For RuWCN (P-6m2), we look for the pressure at which the lattice parameter a equals 2.8781 Å to within 0.0020 Å. Each run uses PET-OMat-S in UPET. Runs are possible only at 0, 3, 6, 9 and 12 GPa, so the answer is limited to these settings.

Starting from 0 GPa, the calculation returns 2.9003 Å. So far the result is too high. It is known that pressure usually shortens the lattice parameters. This points to 3 GPa as the next setting, which yields 2.8893 Å. From the last two runs, a linear estimate gives 6.1 GPa. At 6 GPa, the closest available setting, the result is 2.8787 Å. That meets the target of 2.8781 Å within the tolerance. The search ends after three runs.